We want to find the strain along [110] under uniaxial stress at which the volume per atom of Fe5Co2NiPt2 (P4/mmm) reaches 11.867 Å³, within 0.007 Å³. To answer this, we run calculations with PBEsol in VASP 6.6.1. We can only run the calculations at -2, -1, 0, +1 and +2 %.

The search starts at +2 %, where the result is 12.006 Å³. So far the result is too high. We know that stretching a crystal usually gives it more volume. This points to +1 %, which yields 11.966 Å³. Since the last step brings us closer without reaching the target, we go on to 0 %, which gives 11.924 Å³.

From a linear estimate based on the last two runs, we expect the target near -1.4 %. We run at -1 %, the closest available setting, and obtain 11.894 Å³. Drawing a straight line through the last two results, we place the target at about -1.9 %. At -2 %, the nearest setting we can use, the result is 11.862 Å³. This meets the target of 11.867 Å³ within the tolerance, and the search finishes after five runs.